# Selecting one of the crystals of space group Cm by its longitudinal speed of sound

Out of 11 crystals of space group Cm we seek one whose longitudinal speed of sound is 4.73 km/s to within 0.20 km/s, computing the longitudinal speed of sound for one candidate at a time with PET-OMAD-S in UPET 0.3.1.

The mean atomic mass of each candidate is already known and is listed below.

```
candidate    mean atomic mass (u)
Ge3Sn2Te4Se                104.47
Cd2TeS                      96.12
AlGa3Te2S4                  61.96
ZnCdHgSe3                  102.55
Ga4SbAs2P                   72.68
Zr5HfC3N3                   59.39
AlGaIn4P6                   61.82
Ge2SnS3                     60.02
CaMgMo2N6                   34.03
Si5SnC6                     27.60
Sc4AlInSb6                  87.68
```

Earlier results for crystals of space group Cm show that those with a higher mean atomic mass mostly have a lower longitudinal speed of sound. This guides the choice of the next candidate.

1. We start with AlGaIn4P6. Its longitudinal speed of sound comes out as 5.16 km/s.
2. Since the value is too high, the next crystal should have a higher mean atomic mass. The choice is Ga4SbAs2P, at 72.68 u, and it yields 4.60 km/s.

That is within the tolerance, so this is the crystal the search was meant to find.